This search aimed to find, among 13 crystals with the wurtzite structure, one whose Fermi velocity came within 0.2 ×10⁵ m/s of 4.5 ×10⁵ m/s. Each candidate was calculated in turn with PBE using VASP 6.6.1.

The table below lists the volume per atom of the candidates, as obtained in earlier calculations.

\begin{tabular}{lr}
\hline
candidate & volume per atom (Å³) \\
\hline
NbP & 19.661 \\
CuO & 11.610 \\
PtSi & 19.544 \\
CdSb & 33.120 \\
MoN & 11.858 \\
WP & 16.328 \\
WC & 12.684 \\
AgTe & 31.346 \\
PdSe & 22.739 \\
MnN & 9.965 \\
TaAs & 20.461 \\
RhGe & 20.689 \\
WAs & 17.415 \\
\hline
\end{tabular}

Previous results for crystals with the wurtzite structure indicated that the volume per atom and the Fermi velocity mostly rose together, with a larger volume per atom usually meaning a higher Fermi velocity. This informed the selection.

1. The search began with CuO, which gave 2.2 ×10⁵ m/s.
2. This was too low, so a crystal with a larger volume per atom was tried next: PtSi, with a volume per atom of 19.544 Å³. It gave 9.6 ×10⁵ m/s.
3. A straight line through the last two results placed the target at a volume per atom of about 14.076 Å³. Of the remaining candidates, WC came nearest, with 12.684 Å³, and gave 3.3 ×10⁵ m/s.
4. To bring the value up, the search moved to a larger volume per atom: WP, with 16.328 Å³, gave 4.4 ×10⁵ m/s.

It was thus the crystal the search had aimed at, and no further candidates were examined.